Looking through crystals that contain tellurium for the right minimum direct gap

We have 14 crystals that contain tellurium and want one whose minimum direct gap is 0.90 eV, give or take 0.08 eV. The minimum direct gap is calculated with PBE in CP2K, one candidate at a time. All geometries come from an earlier relaxation with PBEsol. The table gives the known mean atomic mass of each candidate.

| candidate | structure | mean atomic mass (u) |
|---|---|---|
| Ge5Te3S2 | Cm | 81.0 |
| Zn3TeO6 | R3 | 42.0 |
| Zn5Te3Se2 | R3m | 86.8 |
| Zn2CdTe3 | I-4m2 | 104.3 |
| K4TeSe | R-3m | 60.5 |
| Pb6TeS5 | P3m1 | 127.6 |
| VCu3Te4 | P-43m | 94.0 |
| Mg2Te3O8 | C2/c | 43.0 |
| Cd3Te3O10 | P2_1 | 55.0 |
| CdTe | zinc blende | 120.0 |
| Ge2SnTe2Se | P3m1 | 99.7 |
| K2BiSbTe4 | C2/m | 114.9 |
| GeSnTe2 | Cm | 111.6 |
| SrZnTeO | Cmcm | 74.1 |

Earlier results for crystals that contain tellurium show that those with a higher mean atomic mass mostly have a smaller minimum direct gap. We use this to guide the choice. Starting with K2BiSbTe4, we get a minimum direct gap of 1.35 eV. The value is too high, so we went for Pb6TeS5, which has a higher mean atomic mass of 127.6 u. It gives 0.56 eV. A straight line through the last two results puts the target at a mean atomic mass of about 122.1 u. Of the candidates left, CdTe comes closest, with 120.0 u, and it gives 0.88 eV. So this is the crystal we were looking for, and the search ends after three runs.